This entry records the search for the strain along [001] under uniaxial stress at which the volume per atom of LaSn3 (Cu3Au type) reaches 26.69 Å³, within 0.01 Å³. Each run is a PBEsol calculation performed in the unnamed plane-wave code. Calculations are available only at the following settings: 0, +0.75, +1.5 and +2.25 %.

The initial setting is 0 %, and the corresponding result is 26.48 Å³.
So far the result is too low. It is known that stretching a crystal usually gives it more volume. The search therefore moves to +1.5 %, which yields 26.62 Å³.
From the last two runs, a linear estimate puts the target at about +2.25 %. Of the settings available, +2.25 % lies closest, and there the result is 26.69 Å³.
This is close enough to the target of 26.69 Å³ to satisfy the tolerance. The search therefore ends, having required three runs.